This section concerns the number of layers needed for the band gap of CuI (P3m1) to reach 1.526 eV, within a tolerance of 0.020 eV. I ran LDA calculations in VASP at successive settings. I took the crystal structures from earlier relaxations performed with PBE+D3(BJ). Calculations can be carried out only at the following settings: 1, 2, 3 and 4 layers.

The initial calculation at 2 layers resulted in 1.697 eV. With the result above the target and no direction yet known, I tried 3 layers next, which gave 1.593 eV.

Since the change was in the right direction but too small, I pushed further, to 4 layers, and found 1.525 eV. The result agrees with the target within the tolerance, and the search was complete after three runs.